# TaIrO4 (P2_1/c): finding the pressure that gives the wanted change in volume per atom

At what pressure does the change in volume per atom of TaIrO4 (P2_1/c) reach −1.603 %, within 0.200 %? We answer this with r2SCAN+D3(BJ)-ATM calculations in the unnamed code. Keep the available settings in mind. They are 5, 10, 15 and 20 GPa, and nothing in between.

The first run, at 20 GPa, gives −5.581 %. Since the first setting was at the end of the list and gave a value that is too low, the remaining settings all lie on one side. We take 10 GPa. The result is −3.002 %. From the last two runs, a linear estimate puts the target at about 4.6 GPa. We take 5 GPa, the closest available. It gives −1.561 %. The search ends here, after three runs, since this result meets the target within the tolerance.